### Tuning the mean nearest-neighbour distance of Na5LiS6 (Amm2) by biaxial strain in the (010) plane

We want the biaxial strain in the (010) plane at which Na5LiS6 (Amm2) has a mean nearest-neighbour distance of 2.5217 Å, with a tolerance of 0.0008 Å. Each run is a WC calculation in SIESTA 5.4.2. Only the following settings can be used in a run: 0, +0.8, +1.6 and +2.4 %.

The first run, at +0.8 %, gives 2.5109 Å. At this point the result is too low. It is known that stretching a crystal usually moves its atoms apart. Applying this, the next setting is +1.6 %, and the run gives 2.5166 Å. The linear estimate from the last two runs is about +2.32 %. At +2.4 %, the nearest available setting, the result is 2.5216 Å. The value is close enough to the target of 2.5217 Å, so no further run is needed.

Here are all the runs from the steps above, in the order in which they were made.

```
strain (%)	mean nearest-neighbour distance (Å)
0.8	2.5109
1.6	2.5166
2.4	2.5216
```